We sought the biaxial strain in the (110) plane at which the volume per atom of Lu3InC (Pm-3m) reaches 22.228 Å³ within 0.040 Å³, using r2SCAN calculations in VASP. Calculations are available only at the following settings: -0.8, 0, +0.8 and +1.6 %.

We began at 0 %, which yields 21.654 Å³.

Because stretching a crystal usually gives it more volume, a value that is too low indicates on which side the target lies. The next run was therefore made at +1.6 % and yielded 22.212 Å³.

This lies within the tolerance of the target value, and the search therefore stops here.